The pressure is varied until the band gap of AlCuO2 (R-3m) lies within 0.010 eV of 2.025 eV. The band gap is obtained with PBEsol in VASP. Only the settings 0, 4, 8, 12 and 16 GPa are available for calculation.

Starting at 0 GPa, the result is 1.943 eV.

A value that is too low at the end of the range leaves only one direction open. This was the case for the first run. The next run used 8 GPa. The calculation gave 2.089 eV.

A linear estimate gives about 4.5 GPa. The nearest setting that can be used is 4 GPa. It gives 2.019 eV.

The deviation from 2.025 eV is within the tolerance. In total, the search took three runs.